**Searching among crystals that contain cadmium for a wanted shear modulus**

The question here was which of the 14 crystals that contain cadmium reaches a shear modulus of 39.28 GPa to within 1.00 GPa. I used MACE-MPA-0+D3(BJ) in MACE and calculated the candidates one after the other. For each candidate, the formation energy is known from earlier calculations, as shown in the following table.

```
candidate           formation energy (eV/atom)
MgZnCd2S4 (P3m1)                       −0.9135
MgCdGe2P4 (I-4)                        −0.1836
Zn3CdO4 (R3m)                          −1.4342
MgAl4CdO8 (F-43m)                      −2.9088
SrCd2O3 (Immm)                         −1.7423
CdS (zinc blende)                      −0.6808
Mg3Zn4CdO8 (Pm)                        −1.9855
Cd4Te2SeS (Cm)                         −0.4630
MgGa2In2CdO8 (Pm)                      −1.9650
LiAlCd2Te4 (I-42m)                     −0.5076
In2CdO4 (spinel)                       −1.6661
BeCd3Se2S2 (Cmm2)                      −0.6673
Mg4ZnCdO6 (Cm)                         −2.3355
Cd6Te5Se (Cm)                          −0.3895
```

Among crystals that contain cadmium, a higher formation energy mostly goes with a lower shear modulus, according to earlier results. This helped me decide which candidate to try. For CdS, the first candidate, I got a shear modulus of 12.13 GPa. Since the result was below the target, I moved to a lower formation energy and tried MgGa2In2CdO8 (−1.9650 eV/atom), which gave 45.40 GPa. A straight line through the last two results puts the target at a formation energy of about −1.7288 eV/atom. Of the candidates left, SrCd2O3 (−1.7423 eV/atom) comes nearest, and it gave 39.62 GPa. That meets the target of 39.28 GPa within the tolerance, so this is the crystal I wanted, found after three runs.